PET-OMAD-S calculations in UPET are run on 12 crystals of space group P3m1, one at a time, until one shows a Young's modulus of 59 GPa within 10 GPa. From earlier calculations, the candidates have the following formation energies:

| candidate | formation energy (eV/atom) |
|---|---|
| Zn2BeSeS2 | -0.80 |
| Zn2SeS | -0.74 |
| ScAl2In3N6 | -0.70 |
| Zn3CuAg | 0.01 |
| Zr3Hf2TiN6 | -1.95 |
| Cd2TeS | -0.46 |
| CdHg3Se2S2 | -0.28 |
| Zr2VCN2 | -1.39 |
| Si3GeSn2 | 0.16 |
| InBiTe | -0.09 |
| ZrTiNbN3 | -1.69 |
| Zn2CdHgSe2S2 | -0.55 |

Earlier calculations on crystals of space group P3m1 show formation energies and Young's moduli mostly moving in opposite directions: a higher formation energy tends to come with a lower Young's modulus. The search relies on this.

The first calculation, for Cd2TeS, gives a Young's modulus of 33 GPa.

To raise the value, the next choice has a lower formation energy: Zn2CdHgSe2S2, with -0.55 eV/atom, giving 56 GPa.

That matches the target of 59 GPa, and the search among the crystals stops here.